Tuning the density of Co3S4 (Fd-3m) by biaxial strain in the (001) plane

The density of Co3S4 (Fd-3m) should come to 5.11 g/cm³, within 0.01 g/cm³. I search over the biaxial strain in the (001) plane, with PBE in VASP 6.6.1. Only -2, -1, 0, +1 and +2 % can be computed, so I stay with those.

Starting point 0 %. Result: 5.06 g/cm³.

The value so far is too low. Since stretching a crystal usually lowers its density, I moved to -1 %, which gave 5.11 g/cm³. That meets the target: -1 %, with 5.11 g/cm³.